Which of 14 crystals of space group Pmn2_1 that contain oxygen has a mean nearest-neighbour distance of 2.089 Å within 0.010 Å? Candidates are calculated one at a time with PBE in VASP 6.6.1.

Each candidate's mean atomic mass is available in advance, as listed:

```json
[
  {"candidate": "BaSrZr2O6", "mean atomic mass (u)": 50},
  {"candidate": "TiTaO4", "mean atomic mass (u)": 49},
  {"candidate": "Li3VO4", "mean atomic mass (u)": 17},
  {"candidate": "Sc2HfPbO6", "mean atomic mass (u)": 57},
  {"candidate": "NbMoO4", "mean atomic mass (u)": 42},
  {"candidate": "ZrSnO4", "mean atomic mass (u)": 46},
  {"candidate": "Li3PO4", "mean atomic mass (u)": 14},
  {"candidate": "ZnCdO2", "mean atomic mass (u)": 52},
  {"candidate": "Li3AsO4", "mean atomic mass (u)": 20},
  {"candidate": "Li3BiO4", "mean atomic mass (u)": 37},
  {"candidate": "Co3O2F4", "mean atomic mass (u)": 32},
  {"candidate": "MgZn3O4", "mean atomic mass (u)": 36},
  {"candidate": "Li3SbO4", "mean atomic mass (u)": 26},
  {"candidate": "MgZnO2", "mean atomic mass (u)": 30}
]
```

Earlier results for crystals of space group Pmn2_1 that contain oxygen show that a higher mean atomic mass mostly goes with a larger mean nearest-neighbour distance. This guides the choice among crystals of space group Pmn2_1 that contain oxygen. The first candidate is MgZn3O4, with a mean nearest-neighbour distance of 1.996 Å. The result is below the target, so the next candidate has a higher mean atomic mass: ZrSnO4, at 46 u. It gives 2.096 Å. This is the crystal sought, and the search ends.